Question for this entry: at which number of layers does the band gap of GaInSeS (P3m1) come to 0.68 eV (within 0.03 eV)? I answer it with LDA runs in VASP. The crystal structures had been relaxed with PBE+D3(BJ) before these calculations. Runs are possible at 1, 2, 3 and 4 layers and at no other setting.

First setting tried: 1 layer. Result: 1.20 eV. My starting point was already at the end of the range, and the result there was too high. That leaves only one direction to go, so the next run was 3 layers, which gave 0.79 eV.

Closer, but not there yet. Going further in the same direction, 4 layers gives 0.68 eV. Close enough to 0.68 eV. Search done.